The task is to find the pressure at which KGdIr2S6 (P4/mmm) has a volume per atom of 19.915 Å³, to within 0.070 Å³. I use MACE-MPA-0 in MACE 0.3.16 for the runs. The workflow only runs at a fixed set of settings, so I can choose among 0, 1, 2 and 4 GPa and no other values.

My first run is at 0 GPa and gives 20.491 Å³.
So far the result has been too high. Pressure lowers the volume per atom, which is why I chose 2 GPa for the next run. The result was 20.085 Å³.
Still short of the target, I go further in the same direction, to 4 GPa, which gives 19.723 Å³.
The search ends without a match. The target of 19.915 Å³ lies between the results for 2 GPa and 4 GPa, two neighbouring settings, but neither result is within the tolerance. The closest is 2 GPa, with 20.085 Å³. A straight line between the two results reaches the target at about 2.9 GPa.